TiWPC (R3m): setting the density through the choice of biaxial strain in the (10-10) plane

The question is at which biaxial strain in the (10-10) plane the density of TiWPC (R3m) reaches 8.877 g/cm³, within 0.020 g/cm³. I approached it with PBEsol calculations in the unnamed plane-wave code. Calculations can only be run at the following settings: 0, +1.2, +2.4 and +3.6 %.

At 0 %, the calculation gives 9.160 g/cm³.

At this point the result is too high. It is known that stretching a crystal usually lowers its density, so the search moves to +2.4 %. This gives 8.880 g/cm³.

That is close enough to the target of 8.877 g/cm³, and the search concludes after two runs.